The task is to identify which of 10 single layers has an effective electron mass of 0.275 mₑ within 0.010 mₑ. Candidates are calculated one after another with r2SCAN+D4, using VASP. The structures used here were obtained from a previous relaxation with r2SCAN+D3(BJ).

Earlier calculations provide the band gap of every candidate, as summarised in the table below.

| candidate | band gap (eV) |
|---|---|
| MgCdH4O4 | 3.2 |
| Sb4Te3Se3 | 0.8 |
| CdCl2 | 4.7 |
| BiSbTeSe2 | 1.1 |
| Ga4Se3S | 2.5 |
| GaIn3Se3S | 1.9 |
| InSbS | 2.2 |
| Bi3SbTe6 | 1.1 |
| Cd3Br4Cl2 | 4.1 |
| CdI2 | 2.9 |

The choice of the next candidate was guided by earlier results for single layers, according to which the effective electron mass mostly rises with the band gap. The calculation for MgCdH4O4, chosen as the first candidate, gives 0.553 mₑ. This result is too high, so a crystal with a smaller band gap is taken next: BiSbTeSe2, with a band gap of 1.1 eV. It gives 0.115 mₑ. From a linear estimate, a band gap of about 1.9 eV is expected to give the target. The calculation is therefore performed for GaIn3Se3S (1.9 eV), the closest remaining candidate, giving 0.232 mₑ. The straight line through the latest two results reaches the target near a band gap of 2.2 eV. InSbS, whose band gap of 2.2 eV is the closest of the remaining candidates, is calculated next and gives 0.266 mₑ. This crystal is thus the one sought, and no further candidates were calculated. In total, four runs were made.